# Which of the point defects in crystals that contain oxygen meets a set change in volume per atom

This search looked for a change in volume per atom of 4.084 %, within 0.300 %, among 14 point defects in crystals that contain oxygen. The change in volume per atom was computed candidate by candidate with LAK in VASP.

Each candidate's distance to the site's neighbours, as obtained in earlier calculations, is given in the following table.

| candidate | crystal structure | defect | mean distance to neighbours (Å) |
|---|---|---|---|
| Mg3Zn2CdO6 | P3m1 | 16.7% N | 2.156 |
| SiSn3O8 | R-3 | Bi-doped, cell of 24 atoms | 2.256 |
| Ti2O3 | R-3c | 25% Zr | 2.164 |
| ZnO | rock salt | 12.5% Y | 2.272 |
| Ba2HfRuO6 | Fm-3m | 16.7% N | 2.093 |
| AlGaIn2O6 | P-6m2 | 16.7% P | 2.074 |
| IrO2 | rutile | 12.5% C | 1.941 |
| NiO | R-3m | Bi-doped, −3% biaxial strain in the (0001) plane, cell of 28 atoms | 2.288 |
| SrWO4 | I4_1/a | Mo-doped, cell of 24 atoms | 1.783 |
| BaTiO3 | Pmm2 | 16.7% C, +1.5% biaxial strain in the (100) plane | 2.191 |
| WMoO6 | P4/n | N-doped, cell of 32 atoms | 1.754 |
| Sr3Ti2O7 | I4/mmm | 14.3% N | 2.033 |
| Mg3ZnO4 | Pm-3m | 12.5% N | 2.112 |
| LuBO3 | R-3c | 25% Zn | 1.845 |

Earlier results for point defects in crystals that contain oxygen showed that those with a larger distance to the site's neighbours mostly had a larger change in volume per atom. This trend guided the choice of candidates. The first candidate was ZnO with 12.5% Y, with a calculated change in volume per atom of 9.114 %. Above target, so the search moved to a smaller distance to the site's neighbours: AlGaIn2O6 with 16.7% P (2.074 Å) gave 16.808 %. The result for AlGaIn2O6 with 16.7% P moved away from the target, against the rule of thumb, so the distance to the site's neighbours was not all that counted. The search continued. Since the value exceeded the target, N-doped WMoO6 was chosen for its smaller distance to the site's neighbours of 1.754 Å. Its result was 0.631 %. A linear estimate from the last two results placed the target near a distance to the site's neighbours of 1.822 Å. The closest candidate left was LuBO3 with 25% Zn, at 1.845 Å, which gave 4.282 %. This crystal met the target, so the search stopped here.